### Locating a crystal with a chosen density among crystals that contain gallium

Using PBEsol in VASP, we went through 13 crystals that contain gallium one candidate at a time, looking for one with a density of 4.588 g/cm³, within 0.200 g/cm³. The mean atomic mass is already known for every candidate and is listed below.

| candidate | structure | mean atomic mass (u) |
|---|---|---|
| AlGa2In2Sb5 | C222_1 | 100.49 |
| AlGa3As2N2 | P3m1 | 51.75 |
| GaAs | R-3m | 72.32 |
| AlGa2BAs4 | R3m | 59.62 |
| HfZnGa | P-62m | 104.53 |
| Ga4Sn3Pb | I-42m | 105.28 |
| GaCo2 | Cmmm | 62.53 |
| Ta3NbGa4O16 | C2 | 48.78 |
| Ga3InAsN3 | P3m1 | 55.12 |
| ScAl2GaO6 | P-3m1 | 26.46 |
| GaBSbN | Pmm2 | 54.08 |
| ScAl6GaN8 | C2/m | 24.29 |
| K2GaAgF6 | Fm-3m | 36.98 |

Among crystals that contain gallium, a higher mean atomic mass has mostly gone together with a higher density in earlier results. This trend guides which candidate we try next.

1. First in line is GaBSbN. Its density is 5.361 g/cm³.
2. This is too high, so we turn to a crystal with a lower mean atomic mass: Ta3NbGa4O16, whose mean atomic mass is 48.78 u. It gives 7.619 g/cm³.
3. Contrary to the rule of thumb, Ta3NbGa4O16 takes us further from the target. The mean atomic mass evidently does not decide everything, and the search goes on. Being above the target, this calls for a candidate with a lower mean atomic mass. ScAl6GaN8, at 24.29 u, gives 4.553 g/cm³.

This meets the target of 4.588 g/cm³ within the tolerance, so the search ends with this crystal.